This section reports on a search for the biaxial strain in the (10-10) plane at which BaSi2 (CdI2 type) attains a mean nearest-neighbour distance of 2.725 Å, with a tolerance of 0.001 Å. All runs use r2SCAN+rVV10+SOC in the unnamed plane-wave code. It should be noted that results can be obtained only at -1.5, -0.75, 0, +0.75 and +1.5 %.

The initial run was made at 0 % and produced 2.721 Å.

The value obtained so far is too low. Since stretching a crystal usually moves its atoms apart, the next run was made at +1.5 %, which gives 2.728 Å.

A straight line through the last two runs reaches the target at about +0.86 %. The nearest available setting is +0.75 %, which gave 2.724 Å.

This lies within the tolerance of the target, and the search is concluded after three runs.